Searching crystals of four elements for a crystal with the wanted effective electron mass

You want to know which of 11 crystals of four elements comes to an effective electron mass of 0.374 mₑ, give or take 0.020 mₑ. I work through them one at a time with PBE+D3(BJ) in SIESTA. Earlier calculations give the band gap for each candidate, listed below.

```
candidate    structure  band gap (eV)
LuAl2GaO6         C2/m           3.25
Al2Ga2Sb3As       Fmm2           0.41
MgZn2CdS4         P3m1           1.82
Mg2GeH2O5         Imm2           3.47
KAgSiF6          F-43m           3.38
Zn2Cd2SeS3        P3m1           0.89
CaSnBi2O6          R-3           2.40
Al2Ga2SbAs3         Cm           0.76
MgZn6CdO8           Cm           0.93
HgPbTeSe          P3m1           0.38
MgZn3TeS3         P3m1           0.45
```

For crystals of four elements, earlier results show the band gap and the effective electron mass mostly rising together. I use this to pick the next candidate.

My first calculation is for Mg2GeH2O5 and gives 0.441 mₑ. The value is too high. Next is LuAl2GaO6, with a smaller band gap of 3.25 eV, and it gives 0.374 mₑ. This meets the target 0.374 mₑ within the tolerance, and the search ends with this crystal.